# Which of the crystals that contain phosphorus has the wanted band gap?

Among 11 crystals that contain phosphorus, the one with a band gap of 3.2 eV is to be found, to within 0.1 eV. The candidates are calculated one at a time in the unnamed plane-wave code with PBE.

Earlier calculations have provided the mean nearest-neighbour distance of all candidates. They are collected in the following table.

| candidate | mean nearest-neighbour distance (Å) |
|---|---|
| In4P3N (P-43m) | 2.38 |
| Ga6As3PN2 (P31m) | 2.18 |
| AlIn3As2P2 (R3m) | 2.53 |
| AlInP2 (F-43m) | 2.44 |
| Ta2NbPO10 (Amm2) | 1.76 |
| Al2Ga3BP6 (Cm) | 2.21 |
| CaMgNb2P4 (P4/mmm) | 2.60 |
| La2PN (R-3m) | 2.78 |
| Ta2AsP (Pc) | 2.56 |
| Al3InSb2P2 (R3m) | 2.50 |
| TiP2O7 (P2_1) | 1.58 |

Earlier results for crystals that contain phosphorus show that those with a larger mean nearest-neighbour distance mostly have a smaller band gap. This is used to guide the choice of the next candidate.

The first candidate is CaMgNb2P4, for which a band gap of 0.0 eV is obtained. A smaller mean nearest-neighbour distance should bring the value up, so Ta2NbPO10 is chosen, with 1.76 Å. Its result is 3.2 eV. A value of 3.2 eV is found for Ta2NbPO10, which is close enough to 3.2 eV. The search ends here, after two runs.